At which biaxial strain in the (001) plane does LiGa2AgS4 (I-42m) have a density of 3.896 g/cm³? Tolerance 0.006 g/cm³. Runs use PET-OMat-S+D3(BJ) in UPET. Settings are limited to -1.2, 0, +1.2 and +2.4 %. Other values cannot be run.

Initial setting +2.4 %. Got 3.853 g/cm³. The result is too low. From physics, stretching a crystal usually lowers its density. So the search goes to +1.2 %. It gives 3.892 g/cm³. That is within the tolerance. We stop here.